Calculations with SevenNet-l3i5 in SevenNet 0.13.0, done for one candidate at a time, are used to find which of 15 films that contain indium has a surface energy of 0.32 J/m², within 0.05 J/m².

The table below lists the mean nearest-neighbour distance of each candidate, taken from earlier calculations.

| candidate | crystal structure | film | mean nearest-neighbour distance (Å) |
|---|---|---|---|
| AlGa2In2As5(11-20) | R3m | 6.3 Å | 2.5096 |
| GaInP2(110) | I-42d | 4.0 Å | 2.3710 |
| Zr2InC(10-10) | P6_3/mmc | 5.8 Å | 2.4295 |
| GaInSb2(11-20) | R3m | 11.2 Å | 2.7173 |
| GaIn2As3(11-20) | P3m1 | 6.3 Å | 2.5702 |
| YIn2N3(001) | Immm | 14.9 Å | 2.3051 |
| In2SbP(11-20) | R-3m | 8.0 Å | 2.7306 |
| AlIn2N3(100) | Cmc2_1 | 10.2 Å | 1.9805 |
| GaInAs2(11-20) | P3m1 | 6.3 Å | 2.5169 |
| LuInO3(0001) | R-3 | 9.8 Å | 2.1182 |
| Sc3In2N5(110) | I4/mmm | 9.1 Å | 2.2262 |
| Y2ScInN4(010) | C2/m | 6.7 Å | 2.1529 |
| InAlN2(11-20) | P3m1 | 8.3 Å | 1.9340 |
| AlInAs2(10-10) | P-3m1 | 6.7 Å | 2.6643 |
| InN(001) | rock salt | 9.3 Å | 2.3159 |

Since earlier results for films that contain indium show a lower surface energy mostly where the mean nearest-neighbour distance is larger, the candidates are chosen with this in mind. First comes AlInAs2(10-10), whose surface energy comes out as 0.41 J/m². Since the result is too high, the next candidate has a larger mean nearest-neighbour distance. GaInSb2(11-20), with 2.7173 Å, gives 0.31 J/m². At 0.31 J/m², the value for GaInSb2(11-20) meets the target of 0.32 J/m², found after two runs.